Question: which of the 9 crystals that contain iodine has a band gap of 0.550 eV, within 0.060 eV? I calculate the band gap with BLYP in Quantum ESPRESSO, one candidate at a time. Structure relaxation was done earlier, with r2SCAN. Known mean atomic mass of each candidate:

\begin{tabular}{lr}
\hline
candidate & mean atomic mass (u) \\
\hline
K2GeSnI6 (Pm) & 103 \\
K2Na2I2O (I4/mmm) & 56 \\
K2CuPbI6 (Fm-3m) & 111 \\
InAgI2 (I4/mcm) & 119 \\
SrZrPI (R3m) & 84 \\
Pb2IN (R-3m) & 139 \\
K2Na2IClO (I4mm) & 43 \\
K2PtI3Br (Amm2) & 105 \\
Cs2PdI6 (I4/mmm) & 126 \\
\hline
\end{tabular}

For crystals that contain iodine, earlier results suggest that the band gap is mostly smaller where the mean atomic mass is higher. I pick candidates on that basis.

1. I begin with InAgI2 and get 0.959 eV.
2. The result is too high. Next is Pb2IN, with a mean atomic mass of 139 u, which is higher. It gives 0.000 eV.
3. Taking the last two results as a straight line, the target lies at a mean atomic mass near 128 u, so I calculate Cs2PdI6 (126 u) next: 0.569 eV.

This crystal meets the target of 0.550 eV, and the search is over.